### Strain along [001] under uniaxial stress as a means to set the uniaxial stress of AlCoNiPt (Pmmm)

Using VASP with PBEsol, we search for the strain along [001] under uniaxial stress that brings the uniaxial stress of AlCoNiPt (Pmmm) to −1.36 GPa within 0.30 GPa. The accessible settings are restricted to -2, -1, +1 and +2 %.

The first run, at −2 %, gives −2.58 GPa.

The current value is too low, and more stretching needs more tensile stress. The search therefore moves to +1 %, with 1.28 GPa.

The last two results, joined by a straight line, meet the target near −1.1 %. At −1 %, the closest available setting, the value is −1.32 GPa.

With this result within tolerance, the search for −1.36 GPa ends.